**Identifying a crystal with the required maximum zone-centre phonon frequency without LO shift from among crystals with the rock-salt structure**

We require a crystal, from 13 crystals with the rock-salt structure, whose maximum zone-centre phonon frequency without LO shift is 251.8 cm⁻¹ (tolerance 10.0 cm⁻¹). Each candidate is calculated in turn with CP2K at the PBE level.

For each candidate, the bulk modulus from previous calculations is tabulated below.

```
candidate  bulk modulus (GPa)
ScSb                     65.8
SrS                      48.3
GaN                     203.9
ScAs                     84.9
NbP                     169.5
LaSe                     70.5
SiC                     246.7
ScP                      98.7
PbBi                     40.7
LaS                      82.8
LiCl                     31.6
SrSe                     40.7
ZrN                     249.8
```

Earlier results for crystals with the rock-salt structure show that those with a higher bulk modulus mostly have a higher maximum zone-centre phonon frequency without LO shift. This guides the choice of candidates.

First candidate: ScSb, giving a maximum zone-centre phonon frequency without LO shift of 205.8 cm⁻¹. Next comes ScP, chosen for its higher bulk modulus of 98.7 GPa because the last result was too low, and it yields 301.3 cm⁻¹. The last two results, joined by a straight line, point to a bulk modulus of about 81.6 GPa. LaS, with 82.8 GPa, is the closest remaining candidate and gives 251.4 cm⁻¹. That identifies the crystal sought. The search is complete after three runs.